The formation energy of crystals that contain hafnium: a search for a given value

To find a crystal among 12 crystals that contain hafnium with a formation energy of −0.9109 eV/atom, within 0.1000 eV/atom, the candidates were calculated one by one with r2SCAN, using GPAW.

The mean atomic mass of each candidate was already known and is listed in the following table.

```
candidate    structure  mean atomic mass (u)
HfNb2N3          P-3m1                    68
HfWO4             Cmmm                    71
ZrHfSiGe        P2_1/m                    93
HfTaRu4Si4      P4/mmm                    88
HfTa2NbV2C4         Pm                    78
Hf3As4            C2/m                   119
Hf2TaC            Imm2                   137
Hf2NbVO8          Cmm2                    52
Hf2GeSnO8           P2                    56
ZrHfSiGe          Pmm2                    93
ZrHfSiSnO8       I-4m2                    45
Hf2GeO6           C222                    58
```

For crystals that contain hafnium, a higher mean atomic mass had mostly coincided with a higher formation energy in earlier results, so candidates were selected with this in mind.

First, Hf2NbVO8 was calculated, with a result of −3.2602 eV/atom.

The value fell short of the target, and Hf3As4, whose mean atomic mass of 119 u was higher, was calculated next. It gave −0.9986 eV/atom.

With this result the crystal being looked for had been found, after two runs.